### Search among crystals that contain caesium for a crystal with a set mean nearest-neighbour distance

It is to be found which of 12 crystals that contain caesium reaches a mean nearest-neighbour distance of 4.089 Å to within 0.070 Å. For this, LAK calculations in VASP 6.6.1 are run on one candidate at a time.

For all candidates, the mean atomic mass is known in advance. The values are given in the following table.

\begin{tabular}{lr}
\hline
candidate & mean atomic mass (u) \\
\hline
Cs2AgSbCl6 (Fm-3m) & 70.81 \\
Cs2NaCrF6 (Fm-3m) & 45.48 \\
CsCaH3 (cubic perovskite) & 35.20 \\
Cs3Bi (Fm-3m) & 151.93 \\
CsZnH3 (cubic perovskite) & 40.26 \\
CsZnP (P-6m2) & 76.42 \\
CsLuSeS (P2/m) & 104.73 \\
Cs4CdPb3Br12 (Im-3m) & 111.22 \\
CsRbSn2Br6 (P4/mmm) & 93.52 \\
Cs2NaI3 (P-3m1) & 111.58 \\
CsLuS2 (R-3m) & 93.00 \\
Cs12Bi3Sb (Pm-3m) & 146.48 \\
\hline
\end{tabular}

The selection is guided by a trend seen in earlier results for crystals that contain caesium: where the mean atomic mass is higher, the mean nearest-neighbour distance is mostly larger as well.

A first calculation was made for CsCaH3, giving 2.495 Å.

Since the result was too low, Cs3Bi was chosen next for its higher mean atomic mass of 151.93 u. A value of 4.118 Å was obtained.

Since this crystal meets the target, it is taken as the result of the search, which required two runs.